## Which of the crystals that contain gallium has the formation energy we want

Take 11 crystals that contain gallium. We're looking for a formation energy of -1.074 eV/atom, to within 0.050 eV/atom. We compute one candidate at a time, with PBE in VASP 6.6.1. Here is what earlier calculations give for the mean nearest-neighbour distance of each candidate.

```
candidate	mean nearest-neighbour distance (Å)
Ga2InCuO4 (P-6m2)	2.001
Ga2SbAs (Pmc2_1)	2.543
LiGaIr4O8 (F-43m)	2.038
LuAlGa2O6 (Cm)	1.875
Ga3Au (Pm-3n)	2.739
Ga4InAs4P (Cm)	2.470
Sc4Al2GaN7 (I4mm)	2.075
TiCr2Ga6 (C222)	2.638
Y3GaN4 (P-43m)	2.140
AlGa3In2P6 (Pm)	2.415
Ga2In2SbN3 (P1)	2.109
```

Earlier results for crystals that contain gallium show a pattern. Those with a larger mean nearest-neighbour distance mostly have a higher formation energy. We use that to pick the next candidate. Start with Ga3Au. It comes out at -0.039 eV/atom. The value is too high, so we move to a smaller mean nearest-neighbour distance. We take AlGa3In2P6 (2.415 Å) and get -0.372 eV/atom. Above target. Next is Y3GaN4, whose mean nearest-neighbour distance is smaller, at 2.140 Å. We get -1.096 eV/atom. This crystal fits. The search ends here.